## Matching a target electron affinity among films with (010) faces that contain oxygen

Which of 8 films with (010) faces that contain oxygen has an electron affinity of 5.8 eV, within 0.1 eV? The electron affinity is calculated with PBEsol in SIESTA, one candidate at a time. Before these calculations, the structures had been relaxed with PBE.

For each candidate, the band gap is already available from earlier work. The table lists them.

| candidate | crystal structure | film | band gap (eV) |
|---|---|---|---|
| GeSnO4(010) | P2_1/c | 4.7 Å | 1.8 |
| HfSnO4(010) | Cmmm | 13.8 Å | 1.5 |
| SiGeO4(010) | Cmmm | 6.2 Å | 2.2 |
| In2O3(010) | Pbcn | 8.4 Å | 0.2 |
| TiO2(010) | Pbca | 13.9 Å | 2.2 |
| TiSiO4(010) | Cmmm | 12.7 Å | 1.1 |
| ZrHfO4(010) | Pc | 10.6 Å | 3.9 |
| Ba2LaTaO6(010) | C2/m | 9.2 Å | 2.3 |

To choose among the candidates, we use what earlier results show for films with (010) faces that contain oxygen: a larger band gap mostly comes with a smaller electron affinity. For Ba2LaTaO6(010), the first candidate, the result is 2.4 eV. Too low, so a smaller band gap is wanted next. In2O3(010), with 0.2 eV, gives 6.0 eV. That is above the target, so the next candidate has a larger band gap: TiSiO4(010), at 1.1 eV. It gives 6.6 eV. The result for TiSiO4(010) moved away from the target, against the rule of thumb. So band gap alone does not settle it, and the search goes on. Since the value lies above the target, we take HfSnO4(010), whose band gap is larger at 1.5 eV. Its result is 5.7 eV. So this crystal meets the target 5.8 eV, and no further candidates need to be checked.